The aim is to find the pressure that brings the mean nearest-neighbour distance of Ta2Nb3As5 (C2/m) to 2.5641 Å, with a tolerance of 0.0030 Å. Runs were done with PET-MAD-S 1.6 in UPET 0.3.1. The available settings are limited to 0, 3, 6 and 9 GPa.

A first calculation was made at 0 GPa, giving 2.6072 Å. The value so far is too high. Since pressure usually brings the atoms closer together, the next run uses 3 GPa, which gives 2.5839 Å. A linear estimate from the last two runs puts the target at about 5.5 GPa. The closest setting available, 6 GPa, was used and gives 2.5630 Å. With this, the tolerance is satisfied and the search was stopped.